### Search among crystals with the fluorite structure for a crystal with the wanted Fermi velocity

Aim: find among 8 crystals with the fluorite structure one whose Fermi velocity is 9.02 ×10⁵ m/s, within 0.20 ×10⁵ m/s. Candidates are run one by one with PBE in GPAW 26.7.0. The geometries used here come from an earlier relaxation with PBEsol.

The mean atomic mass of every candidate is already known and is listed below.

```
candidate,mean atomic mass (u)
RuGe2,82.1
PtSn2,144.2
TiSi2,34.7
CoSi2,38.4
CO2,14.7
SbO2,51.3
NiSi2,38.3
TaSi2,79.0
```

Among crystals with the fluorite structure, a higher mean atomic mass has mostly gone with a higher Fermi velocity in earlier results. The search uses this as a guide.

The first candidate is NiSi2, and its Fermi velocity comes out as 6.61 ×10⁵ m/s. The value falls short, so we pick RuGe2, with a higher mean atomic mass of 82.1 u. Result: 4.58 ×10⁵ m/s. The rule of thumb fails for RuGe2, whose result is further off than before. So more than mean atomic mass is at work here. Carrying on. Since that is too low, PtSn2 is run next for its higher mean atomic mass (144.2 u). It gives 8.90 ×10⁵ m/s. This is the crystal we were looking for, so the search stops here.